## Searching crystals of four elements for a target degree of spin polarisation near the Fermi level

This search looks for a degree of spin polarisation near the Fermi level of 28.73 %, within 4.00 %, among 15 crystals of four elements. Each candidate is calculated in turn with r2SCAN in the unnamed code. Structural relaxation preceded these calculations and used PBE. We list the candidates together with their known mean atomic masses.

| candidate | structure | mean atomic mass (u) |
|---|---|---|
| GaInFeO4 | R3m | 43.5 |
| SrZrTi2O6 | R32 | 37.1 |
| GdPdRuSi2 | I-4m2 | 84.2 |
| Sr2MgReO6 | Fm-3m | 48.2 |
| ErAgSO | I-4m2 | 80.8 |
| TiAl2CoPt2 | Amm2 | 91.8 |
| La2Mn2N3Cl3 | P-6m2 | 53.6 |
| Zn2Co6BN | P4/mmm | 50.9 |
| Cu2HgSiO4 | P-3m1 | 52.5 |
| La2TiCoO6 | Fm-3m | 48.1 |
| La2AlRuO6 | I4/m | 50.2 |
| Ti4CrFe2Ir | R3m | 68.4 |
| Co3RuSi3Ge | R3 | 54.3 |
| BaHfTi2O6 | R32 | 50.8 |
| Mn3Ni3BiP2 | P-6 | 68.0 |

The choice of candidates follows a trend in earlier results for crystals of four elements. There, a higher mean atomic mass mostly comes with a lower degree of spin polarisation near the Fermi level.

La2AlRuO6 is calculated first. The result is 99.82 %. Since the value is above the target, we try ErAgSO, with a higher mean atomic mass of 80.8 u. This gives 96.33 %. The value lies above the target, so we move to a higher mean atomic mass. TiAl2CoPt2 has 91.8 u and gives 26.63 %. The search is complete after three runs, as this crystal meets the target within the tolerance.